### Tuning the band gap of In8Te3Se3S2 (P3m1) through the strain along [1-100] under uniaxial stress

For In8Te3Se3S2 (P3m1), I determine with HSE06@PBE calculations in GPAW 26.7.0 the strain along [1-100] under uniaxial stress at which the band gap comes to 0.33 eV within 0.02 eV. The geometries come from an earlier relaxation with PBE+D3(BJ), not from the method used for the properties. Calculations were feasible at -2.4, -1.2, 0 and +1.2 % and at no other setting.

I start at 0 % and obtain 0.56 eV.
Since the result is too high and one run does not indicate the direction, I add a run at +1.2 %, which gives 0.34 eV.
This is close enough to 0.33 eV to meet the tolerance, and I stopped there.